The question addressed here was at which strain along [001] under uniaxial stress the electronic permittivity of GeO2 (rutile) would equal 4.33 to within 0.01. It was answered with PBEsol calculations in VASP. The grid of settings comprised -1.5, -0.75, 0, +0.75 and +1.5 % only.

Starting at 0 %, we obtained 4.40.
As the first result lay above the target and its dependence on the setting was not yet known, the next run was made at +1.5 %. This gave 4.48.
A straight line through the last two runs reached the target at about -1.31 %. The nearest available setting was -1.5 %, which gave 4.33.
With this result inside the tolerance, the search ended.